We want to find the biaxial strain in its plane at which GeBi2Te4 (single layer) has an ionisation energy of 5.30 eV, give or take 0.01 eV. To find it, we run PBEsol in the unnamed plane-wave code. The set of possible runs is limited to 0, +1, +2 and +3 %.

The first run, at 0 %, gives 5.16 eV. So the opening run was at the edge of the range, and it gave too low a value. There is no room to go further out, which means every remaining candidate is on one side. We take +2 % next and get 5.28 eV. We moved in the right direction but fell short, so the next run is further on, at +3 %, giving 5.34 eV. Here we run out of settings. The target, 5.30 eV, falls between the results for +2 % and +3 %, which sit next to each other in the list, yet both miss the tolerance. The nearest is +2 % with 5.28 eV, and a linear estimate between them puts the target at roughly +2.3 %.